Which of 8 crystals of space group I4_1/amd has an elastic constant C44 of 37.05 GPa, within 7.00 GPa? The elastic constant C44 is calculated with r2SCAN in the unnamed code, one candidate at a time. We start from earlier calculations of the volume per atom. The table gives it for every candidate.

| candidate | volume per atom (Å³) |
|---|---|
| SrWO4 | 16.903 |
| TaBO4 | 8.845 |
| MnB | 8.391 |
| MoB | 10.291 |
| TiB | 10.559 |
| HfNbC2 | 11.816 |
| WB | 10.339 |
| ThSiO4 | 13.483 |

Earlier work on crystals of space group I4_1/amd links volume per atom to elastic constant C44. A larger volume per atom mostly comes with a lower elastic constant C44. The choice of candidates follows this. First comes TiB. The calculated elastic constant C44 is 198.38 GPa. Too high. Next comes SrWO4, whose volume per atom is larger at 16.903 Å³. Its result is 22.58 GPa. Too low. Next comes ThSiO4, whose volume per atom is smaller at 13.483 Å³. Its result is 63.90 GPa. The range from 13.483 Å³ to 16.903 Å³ is where the wanted volume per atom should lie. That range follows from the results so far and the rule that guided the search. It contains no untried candidate. The closest result was 22.58 GPa, for SrWO4. The search ends here without a match.